Let's find, for CO2 (Pbcn), the pressure at which the maximum zone-centre phonon frequency without LO shift is 2472.2 cm⁻¹, allowing 2.0 cm⁻¹ either way. The calculations are done with HSE06+D3 in VASP. The runs available to us cover 0, 2, 4 and 8 GPa, and nothing in between.

At 8 GPa, the first calculation comes out at 2499.7 cm⁻¹. Look at where we started: an end of the range, and the value was already too high. Only one direction is left, so we go to 2 GPa, which gives 2472.0 cm⁻¹. Close enough to 2472.2 cm⁻¹, and the search ends after two runs.